Which of 11 films with (100) faces that contain platinum has a maximum atomic spin moment of 3.048 μB, within 0.090 μB? The maximum atomic spin moment is calculated for one candidate at a time with PBEsol in VASP 6.6.1.

The density of states near the Fermi level of each candidate is known from earlier calculations and is listed in the following table.

```
candidate          crystal structure                     film  DOS within 0.2 eV of the Fermi level (states/eV per atom)
Mn2PtRuP2(100)                Pmn2_1                    7.3 Å                                                      0.697
Co4Pd2Pt(100)                      –  10 Å, Pt at the surface                                                      1.106
FeCoPt(100)                     Imm2                    3.9 Å                                                      1.254
PdPt3Ru(100)                       –   8 Å, Ru at the surface                                                      1.548
Ni5Pt(100)                      C2/m                    6.1 Å                                                      1.847
Co2NiPt3(100)                   C2/m                   13.1 Å                                                      1.248
Fe2Co3NiPt(100)                    –  10 Å, Pt at the surface                                                      1.020
CoNiPt(100)                   P4/nmm                    5.3 Å                                                      1.447
Fe3Co4Ni6Pt2(100)                  –  11 Å, Pt at the surface                                                      1.178
Ni3Pd2Pt(100)                      –  13 Å, Pt at the surface                                                      1.704
Co4NiPt2(100)                   C2/m                    8.5 Å                                                      1.269
```

Earlier results for films with (100) faces that contain platinum show a tendency for the maximum atomic spin moment to be smaller when the density of states near the Fermi level is higher. This is used to guide the selection.

1. The first candidate is PdPt3Ru(100), with a maximum atomic spin moment of 0.818 μB.
2. Because this is too low, the search moves to Mn2PtRuP2(100), a crystal with a lower density of states near the Fermi level of 0.697 states/eV per atom. Its result is 3.131 μB.

This value agrees with the target of 3.048 μB within the tolerance, so this crystal is the one looked for.